## Exercise: choosing from crystals of space group Pmm2 by band gap

Out of 9 crystals of space group Pmm2, the aim was to find one with a band gap of 2.689 eV, allowing 0.020 eV. Candidates were calculated one after another with optB86b-vdW in VASP 6.6.1. The structures used here had first been relaxed with a different method, rev-vdW-DF2. The table below listed the candidates with their mean atomic mass, which was known before the search began.

```
candidate  mean atomic mass (u)
AlB3As2N2                 29.66
NbW2MoSe8                 99.03
InB3As2N2                 40.64
GaB3As2N2                 35.00
AlBP2                     24.93
NbW2MoS8                  67.75
AlBN2                     16.45
AlBAs2                    46.91
NbW2MoTe8                131.44
```

For crystals of space group Pmm2, earlier results indicated that a higher mean atomic mass mostly went with a smaller band gap. We used this to choose among the candidates.

1. The first candidate was AlB3As2N2, whose band gap came out as 0.352 eV.
2. The value lay below the target, so the search moved to a lower mean atomic mass. For AlBN2, with 16.45 u, the calculation gave 2.675 eV.

The value was close enough to 2.689 eV, and the search stopped with this crystal.